**Finding the pressure that gives Y3Pd4 (R-3) the wanted lattice parameter a**

At what pressure does Y3Pd4 (R-3) reach a lattice parameter a of 13.03 Å, within 0.01 Å? To find out, I run calculations with MEAM in LAMMPS 22 Jul 2025. The setup allows runs at 0, 1, 2 and 4 GPa, with no settings in between or beyond these.

Starting at 0 GPa, the calculation gives 13.11 Å. The value so far is too high. Since pressure usually shortens the lattice parameters, the next run moves to 1 GPa, which gives 13.07 Å.

A straight line through the last two runs reaches the target at about 2.0 GPa. The nearest available setting is 2 GPa, which gives 13.03 Å. That is close enough to the target of 13.03 Å, and the search stops after three runs.